Finding a target minimum direct gap among crystals that contain gallium

The question here is which of 13 crystals that contain gallium reaches a minimum direct gap of 2.67 eV, within 0.10 eV. Candidates are calculated one after the other with SCAN, using GPAW. The crystal structures had been relaxed with PBEsol before these calculations were made.

For every candidate, the mean atomic mass is already known. It is given in the following table.

```
candidate,structure,mean atomic mass (u)
GaInAs2,P-4m2,84
AlGaO3,R32,29
Al5Ga2InSb2As6,Pm,68
Al5GaN6,P3m1,24
AlGa2AsP2,Imm2,51
YGaN2,P3m1,47
GaBP2,P3m1,36
Al3Ga3As4P2,Cm,54
Ga2InP3,I-4m2,58
AlGaIn2O6,P-6m2,42
Sc2GaN3,P-3m1,34
Al2Ga4As5P,P3m1,62
Al2GaInP4,Cm,45
```

Among crystals that contain gallium, earlier results suggest that the minimum direct gap mostly falls as the mean atomic mass rises. The search uses this to choose the next candidate.

For the first candidate, GaInAs2, the calculation gives 0.16 eV. To bring the result up, the search picks a crystal with a lower mean atomic mass: Al3Ga3As4P2 (54 u). It gives 1.49 eV. A linear estimate from the last two results places the target near a mean atomic mass of 27 u. The closest remaining candidate is AlGaO3, at 29 u. It gives 4.89 eV. By a linear estimate from the last two results, the target corresponds to a mean atomic mass near 45 u. The closest remaining candidate is Al2GaInP4 (45 u), which yields 2.06 eV. Drawing a straight line through the last two points gives a mean atomic mass of roughly 42 u for the target, and the nearest remaining candidate, AlGaIn2O6 (42 u), yields 2.69 eV. This crystal fits the search, and no further candidates are needed.